Task: find the pressure at which the lattice parameter c of W2N3 (P6_3/mmc) reaches 14.651 Å within 0.020 Å, using HSE06+D3(BJ) calculations in the unnamed code. The available settings are 0, 1.5, 3, 4.5 and 6 GPa, and no others.

The run at 0 GPa comes out at 15.006 Å. So far the value is too high, and pressure usually shortens the lattice parameters. This points to 1.5 GPa, giving 14.889 Å. Drawing a straight line through the last two results gives roughly 4.6 GPa. The closest setting, 4.5 GPa, yields 14.715 Å. The last two runs, joined by a straight line, point to about 5.6 GPa. At 6 GPa, the closest available, the result is 14.642 Å. This lies within the tolerance. Done after four runs.